Using PBE+D3 in Quantum ESPRESSO, the band gap is calculated for candidates from a set of 11 crystals of four elements, one after another, until one reaches 3.48 eV within 0.10 eV. Values of the mean nearest-neighbour distance for the candidates are known from earlier calculations and are collected below.

```json
[
  {"candidate": "CaCdC2O6 (R-3)", "mean nearest-neighbour distance (Å)": 1.506},
  {"candidate": "Al4Te2SeS (P3m1)", "mean nearest-neighbour distance (Å)": 2.525},
  {"candidate": "GaBSbN (P-6m2)", "mean nearest-neighbour distance (Å)": 2.025},
  {"candidate": "RbCaInP2 (P-4m2)", "mean nearest-neighbour distance (Å)": 2.865},
  {"candidate": "Ca2SiCO6 (R32)", "mean nearest-neighbour distance (Å)": 1.616},
  {"candidate": "Cs2InAgBr6 (Fm-3m)", "mean nearest-neighbour distance (Å)": 2.977},
  {"candidate": "MgZnCdS3 (P3m1)", "mean nearest-neighbour distance (Å)": 2.406},
  {"candidate": "Cs2AgSbCl6 (Fm-3m)", "mean nearest-neighbour distance (Å)": 2.902},
  {"candidate": "Cs2Sn2Br3Cl3 (P-4m2)", "mean nearest-neighbour distance (Å)": 3.079},
  {"candidate": "MgZn2CdO4 (I4/mmm)", "mean nearest-neighbour distance (Å)": 2.141},
  {"candidate": "Mg4SiSnO8 (F-43m)", "mean nearest-neighbour distance (Å)": 1.881}
]
```

For crystals of four elements, earlier results show a general trend: where the mean nearest-neighbour distance is larger, the band gap is mostly smaller. This trend guides the choice. Starting with MgZn2CdO4, the search obtains a band gap of 0.00 eV. This is too low, so the next candidate should have a smaller mean nearest-neighbour distance: CaCdC2O6, with 1.506 Å. It gives 3.45 eV. This crystal meets the target of 3.48 eV within the tolerance, and the search ends after two runs.